Adjusting biaxial strain in the (001) plane to reach a target minimum direct gap in MgZnF4 (P-42_1m)

For MgZnF4 (P-42_1m), the question is which biaxial strain in the (001) plane gives a minimum direct gap of 4.920 eV, with a tolerance of 0.008 eV. The runs use PBE in CP2K. Calculations are available only at -1, 0, +1 and +2 %.

Starting at 0 %, the result is 4.978 eV.

This is above the target. One run does not show which way to go, so a second run is made at +2 %. It gives 4.849 eV.

A straight line through the last two runs reaches the target at about +0.9 %. The nearest available setting is +1 %, which gives 4.915 eV.

This meets the target of 4.920 eV within the tolerance, which ends the search.